The task is to identify which of 10 crystals of space group P3m1 that contain carbon has a mean nearest-neighbour distance of 1.590 Å, within 0.020 Å. The mean nearest-neighbour distance is calculated with PET-MAD-S 1.6 in UPET 0.3.1, one candidate at a time.

For all candidates, the mean atomic mass is available in advance, as shown below.

<table>
<tr><th>candidate</th><th>mean atomic mass (u)</th></tr>
<tr><td>SiC5</td><td>15</td></tr>
<tr><td>Si3Sn4C</td><td>71</td></tr>
<tr><td>HfTaCN</td><td>96</td></tr>
<tr><td>GePb3C2</td><td>120</td></tr>
<tr><td>HfTa2CN2</td><td>97</td></tr>
<tr><td>Hf2VCN2</td><td>75</td></tr>
<tr><td>Ti4Ge2SnC3</td><td>49</td></tr>
<tr><td>TaSi4C5</td><td>35</td></tr>
<tr><td>Hf3Al2WC2</td><td>100</td></tr>
<tr><td>NbSiC2</td><td>36</td></tr>
</table>

Since earlier results for crystals of space group P3m1 that contain carbon show a larger mean nearest-neighbour distance mostly where the mean atomic mass is higher, the candidates are chosen with this in view.

1. The first candidate is Ti4Ge2SnC3, with a calculated mean nearest-neighbour distance of 2.134 Å.
2. Since the result is too high, the search moves to a lower mean atomic mass. The candidate SiC5, whose mean atomic mass is 15 u, gives 1.584 Å.

It is thus the crystal that was sought, and the search ends here.